Ca2AsCl (P3m1): finding the biaxial strain in the (0001) plane that gives the wanted electronic permittivity

The task: find the biaxial strain in the (0001) plane at which Ca2AsCl (P3m1) has an electronic permittivity of 5.248, within 0.008. We use PBEsol in VASP for each run. Pick from -1.5, 0, +1.5 and +3 %. Those are the only settings we can run.

At +3 %, the first run gives 5.093. The first run sat at one end of the settings, and the value was too low. There is nowhere to go but the other way. So the next run uses +1.5 %, which gives 5.125.

We moved in the right direction but fell short. So we go on to -1.5 %. It gives 5.251. That falls within the tolerance. We are done after three runs. An interpolation between the runs puts exactly 5.248 at roughly -1.43 %.